A target volume per atom: choosing among crystals that contain magnesium

Here the search runs over crystals, not settings: 12 crystals that contain magnesium, each calculated in turn with PET-OMat-S in UPET, until one has a volume per atom of 11.686 Å³ within 0.700 Å³. We already have the mean atomic mass for all of them, as listed below.

| candidate | mean atomic mass (u) |
|---|---|
| Mg2Pt (antifluorite) | 81 |
| MgZn2SeS2 (P3m1) | 50 |
| MgIr2Ge (Heusler) | 120 |
| MgHfCu2Se4 (P-3m1) | 81 |
| MgCd3Se4 (Cmmm) | 85 |
| MgSc4MnSe8 (F-43m) | 64 |
| MgZn3Te4 (P3m1) | 91 |
| Mg7CuO8 (P2/m) | 23 |
| MgHgSe2 (P3m1) | 96 |
| Mg2ZnPd (P4/mmm) | 55 |
| Mg3SiGe2N6 (P31m) | 28 |
| MgCd3S4 (Amm2) | 61 |

We can use a trend from earlier results: in crystals that contain magnesium, a higher mean atomic mass usually comes with a larger volume per atom.

The calculation for Mg2Pt, the first candidate, gives 20.670 Å³. This lies above the target. A crystal with a lower mean atomic mass comes next, namely MgZn2SeS2 (50 u), and the result is 22.312 Å³. Against the rule of thumb, MgZn2SeS2 took us away from the target. The mean atomic mass alone does not decide the result, so the search goes on. To come down, we choose Mg7CuO8, whose mean atomic mass is lower, at 23 u. Its result is 9.667 Å³. From the last two results, a linear estimate gives a mean atomic mass of about 27 u. We take Mg3SiGe2N6, the nearest remaining crystal at 28 u, and get 11.907 Å³. This crystal meets the target within the tolerance, and the search ends after four runs.